Out of 10 crystals of three elements, the aim was to find one with a minimum direct gap of 5.599 eV, allowing 0.100 eV. Candidates were calculated one after another with PW91 in GPAW. All crystal structures had been relaxed beforehand with PBEsol. The known mean atomic mass of each candidate is given below.

```
candidate          mean atomic mass (u)
LaTaO4 (P-4m2)                    63.98
AlGa7N8 (P3m1)                    39.19
Ge2SiN4 (P2_1/m)                  32.77
AlGa2Sb3 (P6_3mc)                 88.62
Li2CuCl3 (P-3m1)                  30.63
GaInO3 (R3c)                      46.51
GaAlSb2 (R3m)                     85.06
Si7SnC8 (P3m1)                    25.71
Si3GeO8 (P-4)                     23.74
HfSn3O8 (Pmmm)                    55.22
```

Earlier data on crystals of three elements showed a higher mean atomic mass mostly paired with a smaller minimum direct gap. The next candidate was chosen with this in mind. Starting with Si7SnC8, we found a minimum direct gap of 2.514 eV. The value lay below the target, so the search moved to a lower mean atomic mass. For Si3GeO8, with 23.74 u, the calculation gave 5.576 eV. This crystal met the target within the tolerance, and the search ended after two runs.